Calculations with rev-vdW-DF2 in VASP are used to find, among 8 crystals of two elements, one whose elastic constant C12 is 17.89 GPa within 1.00 GPa. Candidates are taken one at a time. The table below gives the volume per atom of each candidate, taken from earlier calculations.

<table>
<tr><th>candidate</th><th>structure</th><th>volume per atom (Å³)</th></tr>
<tr><td>FeBr2</td><td>CdI2 type</td><td>24.21</td></tr>
<tr><td>HfS2</td><td>CdI2 type</td><td>21.96</td></tr>
<tr><td>TiS2</td><td>CdI2 type</td><td>18.68</td></tr>
<tr><td>LuGa3</td><td>Cu3Au type</td><td>18.27</td></tr>
<tr><td>GaSe</td><td>P6_3/mmc</td><td>25.02</td></tr>
<tr><td>MgCl2</td><td>R-3m</td><td>22.15</td></tr>
<tr><td>InN</td><td>wurtzite</td><td>15.83</td></tr>
<tr><td>ZrS2</td><td>CdI2 type</td><td>22.38</td></tr>
</table>

The choice is guided by earlier results for crystals of two elements: within that group, those with a larger volume per atom mostly show a lower elastic constant C12.

1. Beginning with TiS2, the result is 28.71 GPa.
2. Too high, so the search moves to a larger volume per atom. HfS2, at 21.96 Å³, yields 27.14 GPa.
3. This is too high, so the next candidate has a larger volume per atom: ZrS2, with 22.38 Å³. It gives 26.43 GPa.
4. The value is too high. A crystal with a larger volume per atom is taken next, FeBr2 (24.21 Å³), and gives 18.32 GPa.

This crystal matches the target within the tolerance and is the one sought.